Out of 9 crystals of space group I4/mmm, which one has a linear thermal expansion coefficient at 300 K of 10.86 ×10⁻⁶/K (within 0.30 ×10⁻⁶/K)? To find out, we calculated the linear thermal expansion coefficient at 300 K for the candidates one after the other, using PBEsol in VASP 6.6.1.

We start from the Debye temperatures of the candidates, which were calculated before:

```
candidate  elastic Debye temperature (K)
SrCu2Se2                             240
YRu2Ge2                              350
SrCu2Ge2                             330
Sc3AlN4                              930
ZrTa2C3                              620
SrAu2Si2                             275
BaMg2Si2                             396
Sc2GaN3                              787
LaCo2Si2                             456
```

For crystals of space group I4/mmm, a higher Debye temperature usually goes along with a smaller linear thermal expansion coefficient at 300 K, based on earlier results. This helped us choose the next candidate.

The first candidate is SrAu2Si2, and its linear thermal expansion coefficient at 300 K comes out as 15.34 ×10⁻⁶/K. The result is too high. BaMg2Si2, with a Debye temperature of 396 K, is a candidate with a higher Debye temperature, and it gives 14.54 ×10⁻⁶/K. Since this is too high, the next candidate should have a higher Debye temperature. We chose ZrTa2C3 (620 K) and got 5.88 ×10⁻⁶/K. A straight line through the last two results puts the target at a Debye temperature of about 491 K. Of the candidates left, LaCo2Si2 comes nearest (456 K), and it gives 8.76 ×10⁻⁶/K. In the end the search came up empty. To hit 10.86 ×10⁻⁶/K, we would need a crystal whose Debye temperature is between 396 K and 456 K, going by the trend in our results and the rule we followed. There is no untried candidate in that range, so we stopped after four runs. The closest value we saw was 8.76 ×10⁻⁶/K, for LaCo2Si2.